Determination of the biaxial strain in the (001) plane at which Zn3Pd3GeSn (Pm) attains a specified mean nearest-neighbour distance

For Zn3Pd3GeSn (Pm), the biaxial strain in the (001) plane is to be found at which the mean nearest-neighbour distance equals 2.6621 Å within 0.0008 Å. Runs are made with PBEsol in VASP. The available settings are restricted to 0, +1.2, +2.4 and +3.6 %.

The search is begun at 0 %, where 2.6554 Å is found.

So far the value is too low. It is known that stretching a crystal usually moves its atoms apart, and the search is therefore moved to +1.2 %, where 2.6622 Å results. With this result inside the tolerance, the search is complete after two runs.